**How I found the share of Ga replaced by Al for a chosen Young's modulus in GaCuO2 (R-3m)**

Here the goal is a Young's modulus of 214.72 GPa for GaCuO2 (R-3m), to within 3.00 GPa, by adjusting the share of Ga replaced by Al. I did the calculations with PBEsol in VASP. The only settings I can do runs at are 0, 33.3, 66.7 and 100 %.

First I tried 66.7 %. That gives 196.79 GPa.

This is below the target, but one run isn't enough to know where to go, so the second run was at 100 %, giving 215.25 GPa.

Since this is within the tolerance, I ended the search here.